The aim here is to find the biaxial strain in the (10-10) plane at which Na2BrCl (R-3m) has a minimum direct gap of 4.147 eV, give or take 0.020 eV. Each run uses PBE in VASP 6.6.1. The available settings are limited to -1, 0, +1 and +2 %.

First up is 0 %, giving 4.175 eV. The value is too high so far. One run is not enough to tell which direction helps, so we try +1 % next, which gives 4.095 eV. Between 0 % and +1 %, two adjacent settings, the result passes 4.147 eV, yet neither one lands within tolerance. The nearest is 0 %, giving 4.175 eV. A linear estimate places the crossing near +0.3 %.